Among 14 crystals that contain oxygen I want to find one with a mean nearest-neighbour distance of 2.1479 Å, within 0.0200 Å. The mean nearest-neighbour distance is computed with PBEsol in GPAW for one candidate after another. The following table gives the mean atomic mass of the candidates, which is known beforehand.

| candidate | mean atomic mass (u) |
|---|---|
| TiAlBi2O6 (C2/m) | 59 |
| TaAgO3 (R-3c) | 67 |
| GaInO3 (cubic perovskite) | 47 |
| Hf2SiSnO8 (P-1) | 53 |
| MgCoO2 (R-3m) | 29 |
| BaZrHfSnO6 (I-4) | 62 |
| Ni3TeO6 (R3) | 40 |
| WMo2TeO12 (Cm) | 43 |
| ZrHf4SnO12 (I222) | 62 |
| Ba2LaNbO6 (C2/m) | 60 |
| Mg2SeSO8 (Amm2) | 24 |
| Ba2TiO4 (I4/mmm) | 55 |
| Ba2TaFeO6 (P4/mmm) | 61 |
| HfSi4GeO12 (C2) | 31 |

Earlier results for crystals that contain oxygen show that those with a higher mean atomic mass mostly have a larger mean nearest-neighbour distance. I use this to guide my choice.

The first candidate is BaZrHfSnO6. It gives 2.2032 Å. The result is too high. The next candidate should have a lower mean atomic mass, so I take TiAlBi2O6, with 59 u, and obtain 2.0047 Å. A straight line through the last two results puts the target at a mean atomic mass of about 61 u. Of the crystals left, Ba2TaFeO6 comes nearest, at 61 u, and it gives 2.1387 Å. That meets the target 2.1479 Å within the tolerance, so the search ends with this crystal.